Target: a density of 6.48 g/cm³ ± 0.06 g/cm³ for ZnHgTeSe (P3m1), by adjusting the share of Hg replaced by Cd. Calculations: PBEsol, VASP 6.6.1. Runs are only possible at the settings 0, 33.3, 66.7 and 100 %.

The first run, at 66.7 %, gives 6.10 g/cm³. This falls short of the target. A run at 0 % is needed to see which way to go, and it yields 6.92 g/cm³. A straight line through the last two runs reaches the target at about 36 %. The nearest available setting is 33.3 %, which gives 6.52 g/cm³. This matches the target of 6.48 g/cm³ within tolerance. The search stops after three runs.

The following table gives every run from this page in the order it was made.

```json
[
  {"share replaced (%)": 66.7, "density (g/cm³)": 6.10},
  {"share replaced (%)": 0, "density (g/cm³)": 6.92},
  {"share replaced (%)": 33.3, "density (g/cm³)": 6.52}
]
```